There are 15 crystals that contain fluorine to choose from. We want one whose band gap is 6.66 eV, within 0.30 eV, and we calculate one candidate at a time with HSE06@PBE in GPAW 26.7.0. The atomic positions and cell shapes had already been relaxed with r2SCAN. The present calculations start from those structures.

The mean atomic mass is already known for every candidate. It is listed below.

```
candidate	structure	mean atomic mass (u)
CsKF2	P4/mmm	52.5
CsAsF6	R-3	40.2
NaZnCO3F	P-6m2	23.9
RbNaF2	P4/mmm	36.6
K3MoF6	Fm-3m	32.7
Y2PF3	Cmmm	44.3
RbAlF4	Pmmn	31.4
Rb2SnPbF6	P4/mmm	61.1
SbF3	Fm-3m	44.7
Ga4As3F3	Cm	56.1
CsPbF3	cubic perovskite	79.4
Ca3MgF8	Pm-3m	24.7
NaSbF6	Fm-3m	32.3
Cd4CF4	I4/mmm	59.7
RbAsF6	R-3	34.3
```

A trend from earlier results guides the choice. Among crystals that contain fluorine, those whose mean atomic mass is higher mostly have a band gap that is smaller. We start the search with Ga4As3F3 and obtain 1.64 eV. Too low. To bring the value up, we move to a lower mean atomic mass. The next candidate is Ca3MgF8 with 24.7 u, and it gives 8.71 eV. Following the straight line through the last two results leads to a mean atomic mass near 33.8 u. The best match left is RbAsF6, at 34.3 u. Its value is 8.18 eV. That is too high, so next we pick a crystal with a higher mean atomic mass: Y2PF3, at 44.3 u. It gives 1.87 eV. Drawing a straight line through the last two results, we expect the target near a mean atomic mass of 36.7 u. The closest remaining candidate is RbNaF2 at 36.6 u, and it gives 6.84 eV. That is close enough to 6.66 eV, and the search ends with this crystal.